**Which of the crystals of space group Pm has the Debye temperature we need**

Goal: find, among 14 crystals of space group Pm, a crystal whose Debye temperature is 113.23 K give or take 20.00 K. Method: PBEsol, code: unnamed code, one crystal per run. The table below lists the mean nearest-neighbour distance of each candidate, taken from earlier calculations.

```
candidate     mean nearest-neighbour distance (Å)
AlIn3N4                                     2.020
Si7Pb                                       2.378
Al5B3N8                                     1.688
Cs3RbPb4Br12                                3.080
Ga4SeS3                                     2.338
Y2ScGaN4                                    2.066
Si7Ge                                       2.352
Si7Sn                                       2.374
Si4GeSnN8                                   1.760
Ta2NbCN2                                    2.082
AlGaIn2P4                                   2.405
Mg4TeS3                                     2.487
In4TeS3                                     2.573
Ni3PtSi4                                    2.298
```

Among crystals of space group Pm, a larger mean nearest-neighbour distance mostly goes with a lower Debye temperature, according to earlier results. This tells us where to look first.

The first candidate is AlIn3N4. Its Debye temperature comes out as 441.66 K.

That is too high, so next we take a crystal with a larger mean nearest-neighbour distance: In4TeS3, whose mean nearest-neighbour distance is 2.573 Å. It gives 209.49 K.

Above target, so we go to Cs3RbPb4Br12, whose mean nearest-neighbour distance is larger at 3.080 Å. Result: 118.08 K.

Cs3RbPb4Br12 gives 118.08 K, within tolerance. We needed three runs to find it.